At which pressure does the volume per atom of HfSnPb2O6 (P4/mmm) reach 13.83 Å³, within 0.06 Å³? We answer this with SevenNet-l3i5 calculations in SevenNet. Only the settings 0, 4, 8 and 16 GPa are available for runs.

A first run at 16 GPa returns 13.01 Å³.

The value so far is too low. Since pressure lowers the volume per atom, the next run uses 4 GPa. It gives 13.84 Å³.

The result lies within the tolerance, and the target of 13.83 Å³ is met after two runs.